Calculations with PBEsol in the unnamed plane-wave code are used to find a thickness of a hydrogen-capped film with (11-20) faces for Ge3Sn (P3m1). At that setting, the ionisation energy should equal 4.417 eV within 0.050 eV. Calculations are available only at the following settings: 4.2, 6.2, 8.3 and 10.4 Å.

A first calculation at 6.2 Å yields 4.943 eV. The value is above the target. The direction to move is not yet known, so we try 4.2 Å. The result is 5.340 eV. The result moved further from the target. The next setting, 8.3 Å, lies on the other side. There the value is 4.616 eV. The last step went the right way, but not far enough. The next run is at 10.4 Å, further on. It gives 4.432 eV. This lies within the tolerance of the target, so the search ends.